Screening films with (10-10) faces by maximum atomic spin moment

Which of 11 films with (10-10) faces has a maximum atomic spin moment of 3.1 μB, within 0.1 μB? The maximum atomic spin moment is calculated for one candidate at a time with PBE in VASP 6.6.1.

The following table gives the mean nearest-neighbour distance of the candidates, taken from earlier calculations.

| candidate | crystal structure | film | mean nearest-neighbour distance (Å) |
|---|---|---|---|
| CrSb(10-10) | – | 10 Å, Sb at the surface | 2.7271 |
| Co2Rh(10-10) | CdI2 type | 11.3 Å | 2.4500 |
| Ti3SeS2(10-10) | – | 8 Å, Se at the surface | 2.4273 |
| Cr3Sb2As(10-10) | – | 10 Å, As at the surface | 2.6555 |
| MnSb(10-10) | NiAs type | 7.1 Å | 2.7001 |
| Ni3Cu(10-10) | – | 9 Å, Cu at the surface | 2.4757 |
| Ni3Pt(10-10) | – | 9 Å, Pt at the surface | 2.4714 |
| Co(10-10) | hcp | 6.5 Å | 2.4314 |
| CoRh(10-10) | NiAs type | 4.6 Å | 2.4762 |
| CoIr(10-10) | NiAs type | 6.9 Å | 2.5458 |
| Al2Ru(10-10) | – | 7 Å, Ru at the surface | 2.5658 |

The choice is guided by earlier results for films with (10-10) faces. In these, the crystals with a larger mean nearest-neighbour distance mostly also have a larger maximum atomic spin moment.

1. The first candidate is MnSb(10-10). Its maximum atomic spin moment comes out as 3.4 μB.
2. The result is above the target. The next choice is a crystal with a smaller mean nearest-neighbour distance: Cr3Sb2As(10-10), at 2.6555 Å. It gives 3.1 μB.

This matches the target of 3.1 μB within the tolerance, so this crystal is the one we are looking for.